For Ga2O3 (R-3c), the biaxial strain in the (0001) plane was sought at which the calculated band gap equals 2.323 eV within 0.030 eV. All runs used PBEsol in VASP 6.6.1. At -2, -1, 0, +1 and +2 %, and at no other setting, runs could be performed.

A value of 2.669 eV is obtained in the first run, at 0 %. One value that is too high does not indicate how the setting should change, so +2 % is tried next and gives 2.311 eV. The result meets the target of 2.323 eV within the tolerance, which ends the search. Exactly 2.323 eV would correspond to about +1.93 %, as interpolation between the runs shows.